Calculations with GPAW at the PBEsol level are applied to 13 films that contain selenium, one at a time, to find a crystal whose ionisation energy is 5.38 eV within 0.06 eV. As a starting point, the mean nearest-neighbour distance of every candidate is available from earlier calculations, and these values are given in the following table.

| candidate | crystal structure | film | mean nearest-neighbour distance (Å) |
|---|---|---|---|
| Zn3SeS2(010) | Imm2 | 17.3 Å | 2.31 |
| LiAsSe2(110) | C2/m | 5.4 Å | 2.45 |
| Cd2SeS(11-20) | P3m1 | 8.4 Å | 2.50 |
| InAgSe2(11-20) | P3m1 | 6.4 Å | 2.54 |
| RbLiSe(100) | P4/nmm | 6.8 Å | 2.80 |
| Zn5Te4Se(010) | Cm | 8.5 Å | 2.51 |
| Zn2SeS(010) | Cm | 7.8 Å | 2.31 |
| Sn3Te2Se(11-20) | P-3m1 | 4.4 Å | 2.83 |
| Ga2Se3(010) | Cc | 17.5 Å | 2.39 |
| BaSeO3(010) | P2_1/m | 8.5 Å | 1.90 |
| Cu2GeSe3(100) | Imm2 | 4.0 Å | 2.32 |
| CdHgTeSe(11-20) | R3m | 8.9 Å | 2.65 |
| Pb6SeS5(010) | C2/m | 12.6 Å | 2.76 |

Among films that contain selenium, earlier results indicate that a larger mean nearest-neighbour distance mostly goes together with a lower ionisation energy, which served as a guide in selecting the next candidate.

The first calculation, for BaSeO3(010), returns 5.98 eV.

Too high a result leads next to Zn3SeS2(010), whose mean nearest-neighbour distance of 2.31 Å is larger, and the calculation gives 5.76 eV.

Because the last value is too high, LiAsSe2(110) is chosen next for its larger mean nearest-neighbour distance of 2.45 Å, yielding 5.16 eV.

A straight line through the last two results puts the target at a mean nearest-neighbour distance of about 2.40 Å. Of the remaining candidates, Ga2Se3(010) comes nearest with 2.39 Å, and it gives 5.37 eV.

At 5.37 eV, Ga2Se3(010) meets the target, completing the search in four runs.